In this part I wanted to find out which of 8 crystals of space group I4mm that contain chlorine has a longitudinal speed of sound of 4.0 km/s, within 0.1 km/s. I calculated the longitudinal speed of sound for one candidate at a time with PBEsol in VASP.

I started from earlier calculations of the mean nearest-neighbour distance, which I collected for all candidates in this table:

| candidate | mean nearest-neighbour distance (Å) |
|---|---|
| Cs2TeBrCl5 | 2.8219 |
| Cs2SnBrCl5 | 2.7428 |
| Cs2TeBr5Cl | 2.9192 |
| Cs2TeICl5 | 2.8544 |
| Cs2SnBr5Cl | 2.8463 |
| Sr4H4BrCl3 | 2.6655 |
| Cs2InAgBrCl5 | 2.7875 |
| Sr4H4Br3Cl | 2.6937 |

I chose the next candidate based on earlier results for crystals of space group I4mm that contain chlorine, where a larger mean nearest-neighbour distance usually comes with a lower longitudinal speed of sound. I started with Cs2TeBr5Cl, which gave 2.1 km/s. To bring the result up, I went to Cs2SnBrCl5, which has a smaller mean nearest-neighbour distance (2.7428 Å). Its result was 2.3 km/s. Since the result was below the target, I moved to a smaller mean nearest-neighbour distance and tried Sr4H4BrCl3 (2.6655 Å), which gave 4.4 km/s. The straight line through the two most recent results meets the target at a mean nearest-neighbour distance of about 2.6802 Å. The nearest candidate still left was Sr4H4Br3Cl (2.6937 Å), which gave 4.0 km/s. That meets the target of 4.0 km/s within the tolerance, so this is the crystal I wanted, found after four runs.